Runs with PET-MAD-S 1.6 in UPET are used to pin down the share of C replaced by H at which the lattice parameter c of TaNb3C4 (C2/m) equals 5.4979 Å, to within 0.0030 Å. Runs can only be done at 0, 6.25, 12.5 and 25 %. Nothing in between is available.

First run at 25 %: 5.4333 Å.

As the opening run used the end-most setting and the result was too low, the search can only go one way from here. 12.5 % gave 5.4713 Å.

Drawing a straight line through the last two points puts the target near 3.8 %. We run the nearest available setting, 6.25 %, and get 5.4847 Å.

On a straight line through the last two results, the target would lie at about 0.1 %. The nearest setting to hand is 0 %. It gives 5.4971 Å.

That is near enough to 5.4979 Å. Search finished after four runs.